A search over the pressure for a target lattice parameter a of Ti4CN3 (Pm-3m)

For Ti4CN3 (Pm-3m), I determine with r2SCAN calculations in the unnamed code the pressure at which the lattice parameter a comes to 4.237 Å within 0.002 Å. I could only run calculations at 0, 2.5, 5, 7.5 and 10 GPa, so the answer is restricted to these settings.

The initial run at 0 GPa gives a value of 4.254 Å. At this point my result was too high. It is known that pressure usually shortens the lattice parameters, so the next setting I chose was 5 GPa, and it yielded 4.230 Å. The last two runs, joined by a straight line, put the target at roughly 3.5 GPa. At 2.5 GPa, the nearest available setting, I find 4.242 Å. Neither 2.5 GPa nor 5 GPa reaches 4.237 Å within the tolerance, although these neighbouring settings enclose it. I therefore report 2.5 GPa, whose result of 4.242 Å is the closest. From a linear interpolation between the two results, the target would be met at about 3.5 GPa.